**Pressure as a means to set the lattice parameter c of Ta3VO10 (Pm)**

The aim here is to find the pressure that gives Ta3VO10 (Pm) a lattice parameter c of 7.563 Å, within 0.007 Å. All runs use LDA, in VASP 6.6.1. The calculations cover only the settings 0, 3, 6 and 9 GPa.

The first setting is 3 GPa. It gives 7.508 Å.

So far the value is too low. It is known that pressure usually shortens the lattice parameters. The search therefore moves to 0 GPa, which gives 7.561 Å. This is within the tolerance. The search ends here.